The volume per atom of TaSi2 (P6_222) is to reach 14.42 Å³ within 0.06 Å³. The biaxial strain in the plane normal to [001] needed is found by calculations with PBE in the unnamed code. The available settings are limited to -1.05, -0.38, 0, +1.56 and +3.59 %.

At +3.59 %: 15.52 Å³.

0 % comes next, because the value is too high and stretching a crystal usually gives it more volume. It yields 14.66 Å³.

The last two runs, joined by a straight line, put the target near −1.00 %. At −1.05 %, the closest setting available: 14.41 Å³.

The search is complete after three runs, as this result lies within tolerance.